### Locating the isotropic strain that yields a desired width of the top valence band for ZnSnP2 (chalcopyrite)

We determine the isotropic strain at which ZnSnP2 (chalcopyrite) attains a width of the top valence band of 1.77 eV to within 0.02 eV, using PBE in the unnamed code. Only the settings -5.63, -4.99, -0.73, 0, +0.49 and +0.78 % are admissible for the calculations.

At 0 %, the initial calculation yields 1.33 eV. With the result below the target and only one point available, a run at +0.78 % tests the direction. It returns 1.28 eV. Linear estimation from the two latest runs gives about -6.86 %. The nearest available setting is -5.63 %, which returns 1.82 eV. Drawing a straight line through the last two results points to about -5.04 %. The run at -4.99 %, closest to this, gives 1.76 eV. The result is close enough to the target of 1.77 eV, so no further runs are needed.